# Tuning the mean nearest-neighbour distance of MoB2 (P6/mmm) by pressure

Runs with PBEsol in VASP 6.6.1 search for the pressure that brings the mean nearest-neighbour distance of MoB2 (P6/mmm) to 1.932 Å, within 0.001 Å. At 0, 4, 8, 12 and 16 GPa a run is possible, and at no other setting.

At 0 GPa, the first result is 1.960 Å. The value so far is too high. Since pressure usually brings the atoms closer together, the next setting is 4 GPa. It gives 1.953 Å. From the last two runs, a linear estimate gives roughly 16.0 GPa. 16 GPa is the nearest setting on offer, and it yields 1.932 Å. This lies within the tolerance. Done in three runs.